Among 11 crystals that contain silicon, we look for one whose density is 3.904 g/cm³, allowing 0.200 g/cm³. Each candidate's density is calculated in turn using MS2 in GPAW 26.7.0.

What we know beforehand is the mean atomic mass of every candidate, listed here:

| candidate | structure | mean atomic mass (u) |
|---|---|---|
| SiGe | Pmna | 50.36 |
| Si3Ge4Sn | Amm2 | 61.69 |
| SiC3 | P-4m2 | 16.03 |
| SiC | rock salt | 20.05 |
| Ni3Si | Cu3Au type | 51.04 |
| SiO2 | P3_221 | 20.03 |
| RuSi2 | fluorite | 52.41 |
| CoNi3Si2Ge2 | Pm | 54.56 |
| TaSi | rock salt | 104.52 |
| SiO2 | P4_12_12 | 20.03 |
| Nb2SiS | P6_3/mmc | 61.49 |

Earlier results for crystals that contain silicon show that those with a higher mean atomic mass mostly have a higher density, and we use this to guide the choice of the next candidate. Nb2SiS is calculated first, and its density is 6.350 g/cm³. That is too high, so the next candidate should have a lower mean atomic mass: SiGe, with 50.36 u, which gives 3.914 g/cm³. This is the crystal we were looking for, so the search ends here after two runs.